Here the mean nearest-neighbour distance of Cr2CoO4 (spinel) should come out at 1.963 Å, within 0.001 Å. The unknown is the biaxial strain in the (111) plane. We search for it with PBE runs in VASP. The available settings are -2.25, -1.5, -0.75 and 0 %. No others can be run.

At 0 %, the starting point, the value is 1.984 Å. The current value is too high. It is known that stretching a crystal usually moves its atoms apart. This points towards -1.5 %, which gives 1.970 Å. A straight line through the last two runs reaches the target at about -2.25 %. The nearest setting available is -2.25 %. It gives 1.963 Å. That is close enough to 1.963 Å. The search stops after three runs.